Here, 11 crystals that contain aluminium are candidates, and the task is to find one whose mean nearest-neighbour distance is 2.449 Å, within 0.020 Å. Mean nearest-neighbour distance is calculated for each in turn with r2SCAN in the unnamed code. For every candidate, the mean atomic mass is known in advance:

```
candidate    structure  mean atomic mass (u)
Al2NiW         Heusler                 74.12
Sr4TaAlO8         C2/m                 49.03
Al3NiCuRu         Amm2                 50.71
Al3Hg            P-6m2                 70.38
Al2CuPSe2        I-4m2                 51.07
Al3InSb3As         R3m                 79.50
Al2GaAs3          P3m1                 58.08
YSc2Al2GaN6         C2                 32.21
Al2SbAs         Pmn2_1                 62.66
AlRuBi2O6       P4/mmm                 64.20
Al3BAsP3          Pmm2                 32.45
```

Earlier results for crystals that contain aluminium show that those with a higher mean atomic mass mostly have a larger mean nearest-neighbour distance, and this guides the choice. The first candidate is Al3InSb3As, with a mean nearest-neighbour distance of 2.595 Å. Al3Hg follows, as its mean atomic mass of 70.38 u is lower and the last result was too high. The result is 2.846 Å. Contrary to the rule of thumb, the value for Al3Hg is further from the target, so more than mean atomic mass matters. The search proceeds. Since the result is too high, Sr4TaAlO8 is chosen for its lower mean atomic mass (49.03 u). It gives 2.106 Å. A straight line through the last two results puts the target at a mean atomic mass of about 58.93 u. Of those left, Al2GaAs3 comes nearest (58.08 u), and it gives 2.456 Å. Here the result falls within the tolerance, identifying this crystal as the one looked for.